Target minimum direct gap 3.44 eV, tolerance 0.09 eV, among 10 crystals of space group Immm. Calculations one candidate at a time, LAK in VASP 6.6.1. Volume per atom of each candidate, from earlier calculations:

```json
[
  {"candidate": "ZrHfSi2O8", "volume per atom (Å³)": 10.321},
  {"candidate": "Hf3SiO8", "volume per atom (Å³)": 11.366},
  {"candidate": "Si2GeSnO8", "volume per atom (Å³)": 9.344},
  {"candidate": "Y2ScN3", "volume per atom (Å³)": 13.950},
  {"candidate": "ScAl2N3", "volume per atom (Å³)": 9.516},
  {"candidate": "ScGa2N3", "volume per atom (Å³)": 10.376},
  {"candidate": "Si3SnO8", "volume per atom (Å³)": 8.971},
  {"candidate": "ScIn2N3", "volume per atom (Å³)": 12.591},
  {"candidate": "CuBiO2", "volume per atom (Å³)": 17.360},
  {"candidate": "HfTiSi2O8", "volume per atom (Å³)": 9.730}
]
```

Guide for the search: in crystals of space group Immm, earlier results pair a larger volume per atom mostly with a smaller minimum direct gap.

For ScIn2N3, calculated first, the result is 1.90 eV. A smaller volume per atom should raise the result. Candidate Si3SnO8 (8.971 Å³) gives 4.72 eV. A linear estimate through the last two points gives a volume per atom of about 10.614 Å³. Candidate ScGa2N3 (10.376 Å³) is nearest and gives 2.37 eV. Linear estimate from the last two results: volume per atom about 9.736 Å³. Closest remaining candidate HfTiSi2O8 (9.730 Å³) gives 1.92 eV. Contrary to the expected trend, HfTiSi2O8 ends up further from the target. The volume per atom does not account for everything. Since the value is below the target, Si2GeSnO8 follows, with its smaller volume per atom of 9.344 Å³. It gives 3.44 eV. This crystal is the one sought. Search complete.